### Dependence of the band gap of GeO2 (rutile) on the thickness of a film with (100) faces

At what thickness of a film with (100) faces does the band gap of GeO2 (rutile) come to 4.05 eV, within 0.03 eV? To find out, calculations were run with HSE06@PBE in GPAW. All structures had first been relaxed using r2SCAN, and these calculations start from the relaxed geometries. Calculations are available only at the settings 4.4, 6.6, 8.9 and 11.1 Å.

A first calculation at 4.4 Å gives a value of 4.42 eV.

First run: extreme setting, value too high. Only the settings on one side remain, so 8.9 Å comes next. Result: 4.04 eV. This is close enough to the target of 4.05 eV, and the search stops.